Here's the question. At what strain along [0001] under uniaxial stress does the static permittivity of Al5C3N (P6_3/mmc) reach 17.62, within 0.10? We answer it with PBEsol calculations in VASP 6.6.1. The choices are -2, -1, 0, +1 and +2 %. Those are the only settings we can run.

Let's begin at 0 %. We get 18.70. We're above the target. Which way to move? One run can't say. So we try +2 %, and get 21.21. The straight line through the last two results reaches the target near -0.9 %. So next is -1 %, the closest we have. That gives 17.88. Still short of the target. We go further, to -2 %. There it's 17.25. Look at -2 % and -1 %. They are next to each other, and 17.62 lies between their results. But neither is within the tolerance. -1 % is closer, with 17.88. If we join the two results with a straight line, we reach 17.62 at roughly -1.4 %.